### Searching among crystals of three elements for a given mean nearest-neighbour distance

Our task is to find, among 13 crystals of three elements, a crystal whose mean nearest-neighbour distance equals 2.09 Å within 0.03 Å. Calculations with AM05 in SIESTA are carried out for one candidate at a time. Each candidate's mean atomic mass is known already, and the table below lists it.

```
candidate     structure  mean atomic mass (u)
Zn4Se3O           P-43m                  64.3
HfNb2N3          P4/mmm                  67.7
LaLuN2           P4/mmm                  85.5
CoPtSi2          Pmn2_1                  77.5
Al4Ni3Rh         P4/mmm                  48.4
Re2MoO9           P-3m1                  51.0
ZnCd3Au4           R-3m                 148.8
Tl4MoS4           P-43m                 115.7
ZrTi4N5            Immm                  35.3
Zn4Se3S            P3m1                  66.3
Zn3CdAu4           R-3m                 137.1
Ta3NiSi4             Pm                  89.2
LuNiSb     half-Heusler                 118.5
```

For crystals of three elements, earlier results indicate that the mean nearest-neighbour distance is mostly larger where the mean atomic mass is higher. The choice of candidate is guided accordingly.

Starting with Al4Ni3Rh, we obtain 2.49 Å. Since the value is too high, the next candidate should have a lower mean atomic mass. We choose ZrTi4N5 (35.3 u), which gives 2.11 Å. This meets the requirement, and the search is complete after two runs.